## Dependence of the strain normal to the plane of Ga2AsP (Pmn2_1) on biaxial strain in the (001) plane

For Ga2AsP (Pmn2_1), the biaxial strain in the (001) plane is sought at which the strain normal to the plane comes to 1.675 %, with a tolerance of 0.200 %. The runs are PBEsol calculations performed in the unnamed plane-wave code. The set of settings at which runs are possible is limited to -2, -1, +1 and +2 %.

At +2 %, the first calculation yields -1.822 %.

The current value is too low. It is known that a crystal that is stretched in a plane usually gets thinner across it. The search therefore moves to +1 %, which yields -0.901 %.

The straight line through the two most recent results meets the target at roughly -1.8 %. At -2 %, the nearest setting that can be used, the calculation gives 1.782 %.

Since this is within the tolerance, the search terminates here, having required three runs.